Crystals of three elements: selection by Young's modulus

Calculations with N12 in VASP 6.6.1, made for one candidate at a time, are used to identify which of 11 crystals of three elements has a Young's modulus of 94.5 GPa, within 9.0 GPa. Known from earlier calculations, the volume per atom of the candidates is as follows.

| candidate | structure | volume per atom (Å³) |
|---|---|---|
| BeCu3S4 | P-43m | 16.139 |
| Al3SbAs2 | Imm2 | 24.241 |
| BaTiO3 | cubic perovskite | 12.466 |
| MgHgTe2 | I-42d | 34.151 |
| LiGaSe2 | I-42d | 23.078 |
| InCuSe2 | P3m1 | 24.413 |
| MgTiO3 | R3c | 9.981 |
| AlAuTe2 | I-42d | 29.501 |
| BaTiO3 | R3m | 12.761 |
| BaSiO3 | cubic perovskite | 10.617 |
| BaGeO3 | cubic perovskite | 11.848 |

For crystals of three elements, earlier results indicate that the Young's modulus is mostly lower where the volume per atom is larger. This trend guides the choice.

As a starting point, LiGaSe2 is calculated, giving a Young's modulus of 48.7 GPa. The value is below the target. Moving to a smaller volume per atom, the search turns to BeCu3S4 (16.139 Å³), which gives 90.0 GPa. The result matches the target of 94.5 GPa within the tolerance, so this is the crystal that was looked for.